**Which biaxial strain in the (001) plane gives Co2NiSn2S2 (C2/m) the wanted maximum atomic spin moment**

Target: a maximum atomic spin moment of 0.604 μB for Co2NiSn2S2 (C2/m), within 0.010 μB. The biaxial strain in the (001) plane is varied. Runs use PBE in GPAW 26.7.0. Runs are available only at -2.25, -1.5, -0.75 and 0 %.

The search starts at 0 %. The result is 0.669 μB. The first run used the setting at the end of the range, and its value was too high. Only settings on one side remain. The next run uses −1.5 % and gives 0.496 μB. The last two runs, joined by a straight line, point to about −0.56 %. The closest available setting is −0.75 %, which gives 0.605 μB. This meets the target of 0.604 μB. No further runs.